Here it is shown how the pressure can be found at which the density of Zr2HfO6 (Immm) equals 7.94 g/cm³ to within 0.01 g/cm³. Each run is a calculation with PET-OMAD-S in UPET. Calculations can be run only at the following settings: 0, 1.5, 3 and 4.5 GPa.

The search is started at 4.5 GPa, where 7.99 g/cm³ is obtained. The result obtained so far is too high. This can be corrected by using the fact that pressure raises the density. On that basis 1.5 GPa is chosen, giving 7.90 g/cm³. A straight line through the last two runs reaches the target at about 2.8 GPa. The nearest setting available is 3 GPa, where 7.95 g/cm³ is obtained. The difference from the target, 7.94 g/cm³, is now within the tolerance, so the search can be ended.

The table below summarises the runs described above, listed in the order in which they were performed.

```
pressure (GPa),density (g/cm³)
4.5,7.99
1.5,7.90
3,7.95
```